Crystals that contain hafnium screened for a target effective electron mass

This entry records the search for a crystal, among 13 crystals that contain hafnium, with an effective electron mass of 0.47 mₑ, within 0.02 mₑ. The effective electron mass is calculated with mBJ in VASP 6.6.1, one candidate at a time. The structural parameters on which these values rest were obtained in an earlier relaxation with PBEsol. Previous calculations give the following values of the band gap for the candidates.

<table>
<tr><th>candidate</th><th>band gap (eV)</th></tr>
<tr><td>HfO2 (rutile)</td><td>5.69</td></tr>
<tr><td>HfSn3O8 (C222)</td><td>4.35</td></tr>
<tr><td>HfGe3O8 (C2/m)</td><td>3.81</td></tr>
<tr><td>HfGe5N8 (R-3m)</td><td>2.11</td></tr>
<tr><td>Hf2SiSnO8 (I-4m2)</td><td>5.38</td></tr>
<tr><td>Hf2GeN4 (Pm)</td><td>2.37</td></tr>
<tr><td>HfSiGe2O8 (C2)</td><td>7.22</td></tr>
<tr><td>HfO2 (P4_2/nmc)</td><td>6.40</td></tr>
<tr><td>HfTiGe2O6 (I4mm)</td><td>2.33</td></tr>
<tr><td>Hf2CO6 (C222)</td><td>6.65</td></tr>
<tr><td>Zr2HfSiO8 (P-4m2)</td><td>3.24</td></tr>
<tr><td>Hf3Si2Ge2SnO16 (C2)</td><td>4.87</td></tr>
<tr><td>HfHgCO (P3m1)</td><td>1.30</td></tr>
</table>

In earlier results for crystals that contain hafnium, those with a larger band gap have, for the most part, a larger effective electron mass. The selection of candidates takes this into account. The search begins with Zr2HfSiO8, for which the calculated effective electron mass is 0.51 mₑ. Too high, so Hf2GeN4 is tried next, with a smaller band gap of 2.37 eV. Its result is 0.49 mₑ. This lies within the tolerance around the target of 0.47 mₑ, so this crystal is the one sought. The search required two runs.